This section looks for a crystal among 11 crystals that contain calcium whose bulk modulus is 32.19 GPa, within 4.00 GPa. Candidates are calculated one after another with MACE-MPA-0 in MACE. Each candidate's formation energy comes from earlier calculations and is shown in the following table.

```
candidate	structure	formation energy (eV/atom)
CaCd3C4O12	P-1	-1.7326
CaCdAsI	Pmm2	-0.7846
Ba3CaRu2S9	P-3m1	-1.0022
CaLa2NbO6	P2_1/c	-3.2365
CaGa2Si2O8	P-3c1	-2.7066
CaMgTi4O8	Amm2	-3.0186
Ca3SiO	Pm-3m	-1.5334
CaCu2GeSe4	I-4	-0.5855
Ca2Zn3O5	R3m	-2.0322
Ca4SbAs	I4mm	-0.8893
CaRu2O6	P-31m	-1.5675
```

Within crystals that contain calcium, earlier results point to a lower bulk modulus for those with a higher formation energy, in most cases. This serves as a guide in the search.

First in line is CaGa2Si2O8, with a bulk modulus of 89.97 GPa. The result exceeds the target. Moving to a higher formation energy, the next candidate is CaRu2O6 (−1.5675 eV/atom), which gives 67.79 GPa. Too high. The search turns to Ca4SbAs, whose formation energy of −0.8893 eV/atom is higher, and finds 33.41 GPa. This is the crystal that was looked for, so the search ends here.